## Step by step: setting the work function of NaCoO2 (R-3m) with the thickness of a film with (11-20) faces

Our goal is a work function of 3.35 eV for NaCoO2 (R-3m), within 0.01 eV, and the setting we can change is the thickness of a film with (11-20) faces. We find it by running PBEsol calculations in the unnamed plane-wave code. We cannot choose any setting we like here. The only ones we can run are 4.3, 5.8, 7.2 and 8.7 Å.

The first run, at 7.2 Å, gives 3.29 eV. The result is lower than we want, but one run cannot tell us the direction to take. We therefore make a second run at 4.3 Å, which gives 3.42 eV.

The results at 4.3 Å and 7.2 Å lie on either side of the target. A setting between them, 5.8 Å, is the natural next choice. It gives 3.35 eV. We have reached 3.35 eV within the tolerance, and the search ends here.

The following table gathers the runs we have just walked through, from first to last.

| thickness (Å) | work function (eV) |
|---|---|
| 7.2 | 3.29 |
| 4.3 | 3.42 |
| 5.8 | 3.35 |